Tuning the electron affinity of SnSe (single layer) by biaxial strain in its plane

The question is which biaxial strain in its plane brings the electron affinity of SnSe (single layer) to 3.552 eV, within 0.006 eV. Each run uses PBE in VASP. The search is limited to runs at -0.75, 0, +0.75 and +1.5 %.

At 0 %, the result is 3.464 eV. This is below the target. To find the direction, a second run follows at +0.75 %, giving 3.507 eV. A straight line through the last two runs reaches the target at about +1.53 %. The nearest available setting, +1.5 %, gives 3.548 eV. This is within tolerance of the target, 3.552 eV, and the search ends after three runs.

The table below lists each run in the order it was made.

```
strain (%),electron affinity (eV)
0,3.464
0.75,3.507
1.5,3.548
```